This entry tracks the search for the biaxial strain in the (001) plane that brings the density of YTiGe (P4/nmm) to 5.52 g/cm³, within 0.02 g/cm³, using PBEsol calculations in GPAW. Runs exist for -2.4, -1.2, 0, +1.2 and +2.4 % and for no other settings.

Starting at 0 %, we get 5.70 g/cm³.

So far the result is too high. We know that stretching a crystal usually lowers its density, so the search moves to +2.4 %. That run gives 5.52 g/cm³.

The run at +2.4 % gives 5.52 g/cm³, close enough to 5.52 g/cm³. That took two runs in total.